The question is which of 14 crystals of four elements reaches a mean nearest-neighbour distance of 1.8776 Å, to within 0.0300 Å. Each candidate is calculated separately with SevenNet-0+D3(BJ), using SevenNet.

The table below lists the mean atomic mass of each candidate, which is already known.

| candidate | structure | mean atomic mass (u) |
|---|---|---|
| Sc2ZrPbO6 | P4/mmm | 48.43 |
| ZnCu2GeSe4 | I-42m | 72.62 |
| YCu3Bi2O6 | C2/m | 66.12 |
| Ti2BrN2Cl | Pmm2 | 39.85 |
| Ba2ZrTiO6 | P4mm | 50.97 |
| AlGaCu2O4 | C2/m | 35.97 |
| Al3GaAs2P2 | Pm | 45.31 |
| In4SiSnO10 | Amm2 | 47.88 |
| Ba2LaNbO6 | Amm2 | 60.25 |
| ZrHfTi2O8 | Cmm2 | 41.12 |
| BaSrCuO3 | Imm2 | 56.08 |
| Li6LaYSb4 | P2/m | 63.04 |
| Bi5AsTe3Se3 | P3m1 | 144.96 |
| AlGa3Sb2As2 | P3m1 | 78.69 |

For crystals of four elements, earlier results give a useful rule: when the mean atomic mass is higher, the mean nearest-neighbour distance is mostly larger too. The choice below follows this rule.

First, Ti2BrN2Cl is calculated. The result is a mean nearest-neighbour distance of 2.1727 Å. To lower the result, we choose a lower mean atomic mass. The candidate AlGaCu2O4 (35.97 u) gives 1.8871 Å. No further crystals need to be checked, because this result is within the tolerance. This crystal is the one that was looked for.